# Search over strain along [001] under uniaxial stress for a prescribed density of Ta5NbC2N4 (Cm)

This search determines the strain along [001] under uniaxial stress that brings the density of Ta5NbC2N4 (Cm) to 12.49 g/cm³, within 0.01 g/cm³. Calculations use PET-OMat-S and are performed in UPET 0.3.1. Runs are available only at the following settings: -1.5, 0, +1.5 and +3 %.

First run: setting 0 %, result 12.68 g/cm³. Because stretching a crystal usually lowers its density, and the value obtained so far is too high, the search moves to +3 %. This run gives 12.49 g/cm³. The result agrees with the target of 12.49 g/cm³ within the tolerance. The search is complete after two runs.